It is to be found which of 10 crystals that contain nitrogen reaches an elastic constant C44 of 75.9 GPa to within 6.0 GPa. For this, PET-OMAD-S calculations in UPET are run on one candidate at a time. The volume per atom of each candidate, as known from earlier calculations, is listed in the following table.

\begin{tabular}{lrr}
\hline
candidate & structure & volume per atom (Å³) \\
\hline
Mg4SnN4 & P-43m & 13.117 \\
GaBN2 & P-4m2 & 8.359 \\
Zr2Hf3N5 & R-3m & 11.538 \\
Ga7As3N4 & R3m & 15.722 \\
YAlN2 & R-3m & 11.237 \\
HfMoCN & P-3m1 & 11.123 \\
Ta2NbCN2 & P-6m2 & 10.858 \\
GaInN2 & P4/nmm & 11.147 \\
ZnSiN2 & R-3m & 8.510 \\
CsW2N6 & Fd-3m & 16.944 \\
\hline
\end{tabular}

Among crystals that contain nitrogen, a larger volume per atom has mostly been found together with a lower elastic constant C44 in earlier results. The choice of the next candidate is guided by this. A first calculation was made for CsW2N6, giving 38.2 GPa. Since the result was too low, Ga7As3N4 was chosen next for its smaller volume per atom of 15.722 Å³. A value of 47.3 GPa was obtained. The linear estimate based on the last two results is a volume per atom of about 11.881 Å³. Since Zr2Hf3N5, with 11.538 Å³, comes nearest among the remaining candidates, it was chosen, and 195.6 GPa was found. That is too high, so the next candidate should have a larger volume per atom: Mg4SnN4, with a volume per atom of 13.117 Å³. It gives 71.6 GPa. This crystal is therefore taken to be the one sought, and the search is concluded after four runs.